## Searching among crystals of space group P-6 for a wanted minimum direct gap

Which of 11 crystals of space group P-6 has a minimum direct gap of 4.33 eV, within 0.10 eV? We calculate the minimum direct gap with PBE in GPAW 26.7.0, one candidate at a time. The structures used here were relaxed beforehand with PBEsol, another method.

Each candidate's mean atomic mass is known in advance and appears in the table.

```
candidate   mean atomic mass (u)
Y3AgTeSeS3                 75.26
KY3TeSeS3                  67.62
LaYH6O6                    23.56
Ge3Sn3N8                   49.01
Si3Ge3N8                   29.59
Hf3Ge3N8                   61.82
LuYH6O6                    26.14
YScH6O6                    16.85
NaY3TeSeS3                 65.83
Y3CuTeSeS3                 70.33
YInH6O6                    21.84
```

Among crystals of space group P-6, earlier results show that the minimum direct gap is mostly smaller when the mean atomic mass is higher. This guides our choice of candidate.

Our first calculation is for Y3AgTeSeS3, with a result of 1.75 eV. The result is below the target. Following the rule of thumb, we move to a lower mean atomic mass and choose Si3Ge3N8 (29.59 u), which gives 3.27 eV. To bring the value up toward the target, we try YScH6O6, with a lower mean atomic mass of 16.85 u. The result is 4.27 eV. This crystal matches the target closely enough, and the search is complete.